### Setting the density of Al2AsP (P3m1) through adjustment of the biaxial strain in the (0001) plane

The aim is to find the biaxial strain in the (0001) plane at which the density of Al2AsP (P3m1) reaches 3.084 g/cm³, to within 0.008 g/cm³. This is answered with LDA calculations in CP2K. Runs may be carried out at 0, +1.2, +2.4 and +3.6 %, and at no other settings.

A first calculation at 0 % returns 3.140 g/cm³. The value so far is too high. Since stretching a crystal usually lowers its density, the next setting lies on the side this indicates, and +2.4 % gives 3.027 g/cm³.

On a linear estimate from the two most recent runs, the target lies near +1.2 %. A run at +1.2 %, the nearest available setting, gives 3.083 g/cm³. This falls within tolerance, so the search is complete after three runs.